### Protocol: selecting one of the crystals that contain sulfur by its density

I want to find, among 12 crystals that contain sulfur, one with a density of 8.3 g/cm³, within 0.2 g/cm³. I compute the candidates one after another with PBE+D3(BJ) in GPAW. Known beforehand is the mean atomic mass of each candidate, as listed here:

| candidate | structure | mean atomic mass (u) |
|---|---|---|
| B2TeS2 | P-3m1 | 42.7 |
| WTeS | P-6m2 | 114.5 |
| Ga4In4Se5S3 | Pm | 76.8 |
| Re2TeSe2S | P3m1 | 115.0 |
| Ta2Mo2SeS7 | P3m1 | 71.4 |
| TaWSe2S2 | Cm | 97.8 |
| NbWMo2S8 | Pmm2 | 60.4 |
| Hf3Se5S | P3m1 | 106.9 |
| HfSnSe2S2 | Cm | 86.5 |
| Zr2TeSe2S | Pm | 83.3 |
| HgS | zinc blende | 116.3 |
| ZrTiS4 | P-6m2 | 44.6 |

Among crystals that contain sulfur, a higher mean atomic mass has mostly gone with a higher density in earlier results. I let this guide my choice.

Run 1: B2TeS2, with a density of 4.5 g/cm³. With the result below the target, I go to a higher mean atomic mass and calculate TaWSe2S2 (97.8 u). It gives 8.4 g/cm³. That matches the target of 8.3 g/cm³ within the tolerance, and I stop after two runs.